For CuPt (R-3m), the pressure is to be found at which the lattice parameter c comes to 12.7541 Å, with a tolerance of 0.0060 Å. The runs are done with r2SCAN in VASP 6.6.1. Runs can be performed at the following settings only: 0, 1.5, 3 and 6 GPa.

A first run at 6 GPa gives 12.6970 Å. It is known that pressure usually shortens the lattice parameters. With the current value too low, the search was therefore moved to 1.5 GPa, which gave 12.7882 Å. Linear estimation from the last two runs points to about 3.2 GPa, so 3 GPa is used as the nearest setting. This yields 12.7567 Å. This result is accepted, as it falls within the tolerance of the target. The search required three runs.